**Finding the biaxial strain in the (0001) plane that gives GaAl3N4 (P3m1) a chosen mean nearest-neighbour distance**

This search looks for the biaxial strain in the (0001) plane that gives GaAl3N4 (P3m1) a mean nearest-neighbour distance of 1.890 Å. The tolerance is 0.001 Å. Each run uses PET-MAD-S 1.6 in UPET. Only -1.5, -1, -0.5 and 0 % can be used. Other settings are not available for runs.

The search starts at 0 %. The result is 1.900 Å. The value so far is too high. It is known that stretching a crystal usually moves its atoms apart. The next setting is therefore −1 %. It gives 1.890 Å. That is close enough to 1.890 Å. No further runs are needed.